The aim was to find the share of Ga replaced by In at which the mean nearest-neighbour distance of AlGa2Sb2As (Cm) reached 2.640 Å, within 0.004 Å. Calculations with PBE in CP2K 2026.2 were used. Runs were possible only at 0, 25, 50, 75 and 100 %.

The search started at 100 %, which gave 2.670 Å. An initial value above the target, obtained at the limit of the range, left settings on only one side to try. Next was 75 %: 2.642 Å. As this lay within the tolerance, the search stopped here, having used two runs.